The aim of this series of runs is to find the uniaxial strain along z at which the volume per atom of SiC (P6_3mc) reaches 10.56 Å³, within 0.02 Å³. Each run is a PBEsol calculation in the unnamed plane-wave code. Calculations in this data set can be run only at 0, +0.75, +1.5, +2.25 and +3 %, and no intermediate settings are available.

The initial run is made at 0 % and gives 10.33 Å³. The value so far was too low, and since stretching a crystal usually gives it more volume, the search moved to +1.5 %, which gave 10.49 Å³. A linear estimate from the last two runs places the target near +2.16 %, so the next run is made at the nearest available setting, +2.25 %. It yields 10.57 Å³. This meets the target of 10.56 Å³ within the tolerance, and the search stopped after three runs in total.